Finding the share of Sb replaced by As that gives Al3GaSb3P (Amm2) a target mean nearest-neighbour distance

Here we search for the share of Sb replaced by As that brings the mean nearest-neighbour distance of Al3GaSb3P (Amm2) to 2.48 Å within 0.01 Å, using PET-MAD-S 1.6 in UPET. Our choice is restricted to 0, 33.3, 66.7 and 100 %, because these are the only settings at which a run can be done.

The first run, at 100 %, gives 2.42 Å. With the first run at one end of the range giving too low a value, the search can only continue toward the other end. The next step is 66.7 %, which yields 2.45 Å. The linear estimate from the two latest results is about 33 %. The closest setting to that is 33.3 %, which gives 2.48 Å. This matches the target of 2.48 Å within the tolerance, so the search stops after three runs.